Which of these 15 crystals that contain oxygen has a mean nearest-neighbour distance of 2.41 Å, within 0.04 Å? We find out by calculating one candidate after another with r2SCAN in VASP.

Known beforehand, the mean atomic mass of the candidates:

| candidate | structure | mean atomic mass (u) |
|---|---|---|
| Sr4Fe4O11 | Cmmm | 39 |
| Si3CO8 | P3 | 19 |
| Si2Sb2O7 | Fd-3m | 37 |
| Sn4S7O | R3m | 60 |
| LaFeO3 | cubic perovskite | 49 |
| Mg2ZrO4 | spinel | 29 |
| YAl2CNO | R-3m | 31 |
| GdInO3 | P-3m1 | 64 |
| CaRuO3 | cubic perovskite | 38 |
| RbSn2N3O12 | R-3 | 31 |
| CsRb3Na2O6 | Pmm2 | 44 |
| In2O3 | Ia-3 | 56 |
| NaLiTa2O6 | R32 | 49 |
| LaCuSeO | P4/nmm | 74 |
| MgCuO2 | I4_1/amd | 30 |

The choice is guided by earlier results for crystals that contain oxygen, in which a higher mean atomic mass mostly meant a larger mean nearest-neighbour distance.

Starting with Si3CO8, we get a mean nearest-neighbour distance of 1.51 Å.

Since that is too low, we pick a crystal with a higher mean atomic mass, namely LaCuSeO at 74 u. It gives 2.44 Å.

That settles it. This crystal is the one looked for.